The goal is the pressure at which Sr2Al5Ga3 (P2) has a lattice parameter b of 6.177 Å, to within 0.007 Å. Each run uses PBE+D3(BJ) in CP2K. Runs are possible only at 0, 1, 2, 3 and 4 GPa.

We start at 0 GPa and get 6.217 Å. Current value: too high. Because pressure usually shortens the lattice parameters, we move to 2 GPa. Result: 6.143 Å. By a linear estimate, the target lies at about 1.1 GPa. The closest available setting is 1 GPa, and it gives 6.179 Å. This is within the tolerance. The search ends.